The strain along [001] under uniaxial stress at which Al2CoIr (P4/mmm) attains a prescribed volume per atom

The volume per atom of Al2CoIr (P4/mmm) is to be brought to 12.525 Å³, within 0.008 Å³, by choosing the strain along [001] under uniaxial stress. Calculations use PBEsol in GPAW 26.7.0. Only the settings 0, +1.2, +2.4 and +3.6 % are available for calculation.

Run 1 is at 0 % and gives 12.418 Å³. The search has so far given a value that is too low. We used the fact that stretching a crystal usually gives it more volume to choose the next setting. That setting is +1.2 %. The result is 12.478 Å³.

The last two runs, joined by a straight line, point to about +2.1 %. The closest available setting, +2.4 %, gives 12.531 Å³. The deviation from 12.525 Å³ is within the tolerance. In total, the search took three runs.